This section records a search among 11 crystals of space group I-4m2 that contain tellurium for one with a basal-plane lattice thermal conductivity at 300 K of 6.42 W/(m K), with a tolerance of 0.30 W/(m K). Candidates are calculated one after another with PBEsol using VASP. The table below gives the transverse speed of sound of each candidate, taken from earlier calculations.

| candidate | transverse speed of sound (km/s) |
|---|---|
| Zn2HgTe3 | 1.74 |
| Hg3TeS2 | 1.31 |
| Cd3Te2S | 1.62 |
| MgZn2Te3 | 1.92 |
| Cd3Te2Se | 1.57 |
| MgZn2Te2Se | 1.96 |
| Mg3Te2S | 1.93 |
| MgCd2Te3 | 1.60 |
| In2CuAsTe2 | 1.94 |
| Mg3TeSe2 | 1.97 |
| Mg2Zn2CdTe5 | 1.79 |

Among crystals of space group I-4m2 that contain tellurium, a higher transverse speed of sound has mostly gone with a higher basal-plane lattice thermal conductivity at 300 K in earlier results, and the choice of candidates is guided by this.

Beginning with In2CuAsTe2, the result is 9.98 W/(m K). The result is above the target, which points to a crystal with a lower transverse speed of sound. Zn2HgTe3, whose transverse speed of sound is 1.74 km/s, gives 2.79 W/(m K). On a straight line through the two latest results, the target corresponds to a transverse speed of sound of about 1.84 km/s. Among the remaining candidates Mg2Zn2CdTe5 is nearest, with 1.79 km/s. Its value is 6.37 W/(m K). This crystal matches the target within the tolerance and is the one sought.